Searching among crystals that contain hafnium for a chosen band gap

This section searches 14 crystals that contain hafnium for one with a band gap of 4.19 eV, to within 0.20 eV. Candidates are calculated one at a time with PBEsol in VASP. The geometries were taken from an earlier relaxation with PBE. For all candidates the mean atomic mass is available in advance, as shown below.

```
candidate           mean atomic mass (u)
Hf3SiO8 (P2/m)                      57.6
Hf3SnO8 (Amm2)                      65.2
Hf2AlGa (Cmmm)                     113.4
Zr3HfO8 (Pmm2)                      48.3
BaSrHf2O6 (Fm-3m)                   67.8
La4Zr3HfO14 (R-3m)                  56.0
HfTiCu2Si4 (P4mm)                   58.2
ZrHfO4 (P-4m2)                      55.6
HfAl2PbO6 (P-3m1)                   53.6
Zr2HfTiN4 (P4/mmm)                  58.1
ZrHfSi2O8 (I-4m2)                   37.8
Zr3HfC3N (Amm2)                     62.8
HfPd2 (I4/mmm)                     130.4
HfPdBi (I4mm)                      164.6
```

Among crystals that contain hafnium, earlier results show that those with a higher mean atomic mass mostly have a smaller band gap. This trend guided the choice of candidates. Starting with ZrHfSi2O8, the calculated band gap is 4.61 eV. Since the result lies above the target, the next candidate should have a higher mean atomic mass. This is Zr3HfO8, with 48.3 u, and its calculation gives 4.08 eV. With this result the search is complete: this crystal is the one that was looked for, and it took two runs to find it.